**Searching crystals that contain titanium for a target formation energy**

Which of 14 crystals that contain titanium has a formation energy of −3.1568 eV/atom, within 0.1000 eV/atom? Candidates are calculated one at a time with r2SCAN using VASP 6.6.1.

For every candidate, the mean atomic mass is already available. The list follows.

<table>
<tr><th>candidate</th><th>structure</th><th>mean atomic mass (u)</th></tr>
<tr><td>Ti3Cu5Mo2</td><td>P3m1</td><td>65</td></tr>
<tr><td>TiPbSeO2</td><td>P4/mmm</td><td>73</td></tr>
<tr><td>ZrTiN2</td><td>P-6m2</td><td>42</td></tr>
<tr><td>TiNi2</td><td>cubic Laves</td><td>55</td></tr>
<tr><td>CaTiO3</td><td>Cmcm</td><td>27</td></tr>
<tr><td>Hf4TiB5</td><td>Immm</td><td>82</td></tr>
<tr><td>Hf2Ti2VN5</td><td>C2/m</td><td>57</td></tr>
<tr><td>TiTaAl2</td><td>Pmmm</td><td>71</td></tr>
<tr><td>TiNbC2</td><td>R-3m</td><td>41</td></tr>
<tr><td>TiSiO4</td><td>Cmc2_1</td><td>23</td></tr>
<tr><td>Ti2Co2SiGe</td><td>P-6</td><td>52</td></tr>
<tr><td>TiRuTe</td><td>half-Heusler</td><td>92</td></tr>
<tr><td>HfTi2MoO8</td><td>Cmmm</td><td>42</td></tr>
<tr><td>Ti2Co3Ir3</td><td>R-3m</td><td>106</td></tr>
</table>

Candidates are chosen with one trend in mind. In earlier results for crystals that contain titanium, those with a higher mean atomic mass mostly show a higher formation energy.

For TiTaAl2, the first candidate, the formation energy is −0.3774 eV/atom.

The result is above the target. The next candidate should have a lower mean atomic mass. That is TiSiO4, at 23 u, which gives −3.1262 eV/atom.

This crystal meets the target. No further candidates were checked.